The target is a volume per atom of 30.869 Å³ ± 0.020 Å³ for Ge3Sn5 (Cm). The required strain along [010] under uniaxial stress is found from r2SCAN runs in VASP 6.6.1. The accessible settings are restricted to 0, +1, +2 and +3 %.

The run at 0 % returns 30.385 Å³. With the value too low, the next step follows from physics: stretching a crystal usually gives it more volume. Hence +2 %, giving 30.715 Å³. A linear estimate from the last two runs points to about +2.9 %. We run the nearest setting, +3 %, and obtain 30.875 Å³. The result lies within tolerance, so the search stops after three runs.